# Matching a required density among crystals of two elements

Which of 12 crystals of two elements has a density of 1.7 g/cm³, within 0.4 g/cm³? The density is calculated with PET-OMat-S in UPET, one candidate at a time.

The table lists the known mean atomic mass of every candidate.

```
candidate,structure,mean atomic mass (u)
ZnSb2,Pa-3,103.0
SiPb,I-4m2,117.6
NiMo2,I4/mmm,83.5
LaRu2,cubic Laves,113.7
SiO2,C2,20.0
Ti2Ag,I4/mmm,67.9
Ni3Au,Pmmm,93.3
W4N3,I4/mmm,111.1
PtMo,WC type,145.5
Co3Rh,Cu3Au type,69.9
LaPt5,P6/mmm,185.7
GdN,zinc blende,85.6
```

Earlier results for crystals of two elements show that those with a higher mean atomic mass mostly have a higher density. This guides the choice among the candidates.

For the first candidate, SiPb, the density comes out as 8.0 g/cm³.

Since the value lies above the target, Ti2Ag is chosen next for its lower mean atomic mass of 67.9 u. It yields 6.5 g/cm³.

To lower the result, a crystal with a lower mean atomic mass is taken: SiO2 (20.0 u). Its result is 1.9 g/cm³.

This crystal meets the target of 1.7 g/cm³ within the tolerance and is the one that was looked for.